**Search over pressure for a target density in NbN (wurtzite)**

We look for the pressure that gives NbN (wurtzite) a density of 7.106 g/cm³, to within 0.010 g/cm³, using PBEsol in GPAW. We can run the calculations only at 0, 3, 6 and 9 GPa.

Starting point 0 GPa. Result: 6.938 g/cm³. The current value is too low. Because pressure raises the density, the search continues with 3 GPa and gets 7.026 g/cm³.

We fit a straight line to the last two runs, which hits the target near 5.7 GPa. The run at 6 GPa, closest to that, gives 7.112 g/cm³. This meets the target of 7.106 g/cm³, so no further runs are needed.

All runs so far appear here in order:

```
pressure (GPa),density (g/cm³)
0,6.938
3,7.026
6,7.112
```